## Tuning the longitudinal speed of sound of BaTe (rock salt) by pressure

The question is at which pressure the longitudinal speed of sound of BaTe (rock salt) reaches 3.475 km/s, within 0.010 km/s. I answer it with PBEsol calculations in Quantum ESPRESSO. For this check, calculations are possible at 0, 1, 2 and 3 GPa only, and I cannot add intermediate settings.

My first setting was 0 GPa, which gives 3.270 km/s. I began at one end of the available settings. The value was too low, so the only settings left to try were on one side, and I continued with 2 GPa. It gave 3.473 km/s. This is close enough to the target of 3.475 km/s, and the search ends after two runs.